Target: a Debye temperature of 325.1 K, within 10.0 K, among 8 crystals of space group Pmm2. Calculations are PET-OMAD-S in UPET 0.3.1, one candidate per run.

Here is the mean nearest-neighbour distance of each candidate, as known from earlier work:

```
candidate     mean nearest-neighbour distance (Å)
GaInAsP                                     2.450
MgHf2Nb                                     2.986
TaMoC2                                      2.202
GaCu6Sn                                     2.564
In3AgSbAsSe2                                2.649
HfNb2MoAs4                                  2.601
HfTi3Si8                                    2.505
Si5Ge6Pb                                    2.421
```

From what I have seen before for crystals of space group Pmm2, the Debye temperature tends to fall as the mean nearest-neighbour distance rises. I pick candidates on that basis.

1. I started with HfTi3Si8 and got 582.5 K.
2. Above target. Next candidate: MgHf2Nb, mean nearest-neighbour distance 2.986 Å, which is larger. It gives 239.9 K.
3. That is too low, so next is a crystal with a smaller mean nearest-neighbour distance: In3AgSbAsSe2, at 2.649 Å. It gives 187.1 K.
4. Against the rule of thumb, In3AgSbAsSe2 took the result further from the target, which shows the mean nearest-neighbour distance is not all that matters. To bring the value up I chose GaCu6Sn, whose mean nearest-neighbour distance of 2.564 Å is smaller. Its result is 318.6 K.

This is within tolerance, so the search ends here after four runs.